Calculations with r2SCAN in the unnamed plane-wave code are used to find the pressure that brings the density of Ta2O5 (C2/c) to 9.31 g/cm³ within 0.03 g/cm³. Only the following settings can be evaluated: 0, 3, 6 and 9 GPa.

An initial run is made at 3 GPa and gives 8.95 g/cm³.

The value so far is too low. Since pressure raises the density, the next run uses 6 GPa, which gives 9.14 g/cm³.

From a straight line through the previous two points, the target should be reached at roughly 8.7 GPa. The next run, at 9 GPa, gives 9.32 g/cm³.

The result agrees with the target of 9.31 g/cm³ within the tolerance, so no further runs are needed.